The biaxial strain in the (001) plane that gives TiO2 (I4_1/amd) a chosen band gap

Task: find the biaxial strain in the (001) plane at which the band gap of TiO2 (I4_1/amd) reaches 2.026 eV, within 0.020 eV. Calculations with PBEsol in GPAW answer this. At -1.2, 0, +1.2 and +2.4 % a run is possible, and at no other setting.

Starting at 0 % yields 2.094 eV. The value exceeds the target. To find the direction, a second run is made at +2.4 %. Result: 1.892 eV. The last two results, joined by a straight line, point to about +0.8 %. At +1.2 %, the closest setting, the value is 1.983 eV. No setting hits the target. 0 % and +1.2 % are neighbours, and 2.026 eV lies between their results, but neither result is within the tolerance. Closest is +1.2 %, with 1.983 eV. A straight line between the two reaches 2.026 eV at about +0.7 %.